Using LDA in SIESTA, I searched for the thickness of a film with (010) faces at which the work function of Hf4CN (Cmmm) equals 3.377 eV, within a tolerance of 0.020 eV. Before these calculations, the structures were relaxed with r2SCAN. Runs are possible only at the following settings: 3.8, 7.5, 11.3 and 15.1 Å.

The starting point was 7.5 Å, where the result was 3.026 eV. The result is too low, but a single run cannot indicate the direction. A second run at 15.1 Å gave 2.987 eV. This step went in the wrong direction, so I tried 3.8 Å on the other side. The result was 3.388 eV. With this result the target is met within the tolerance, after three runs.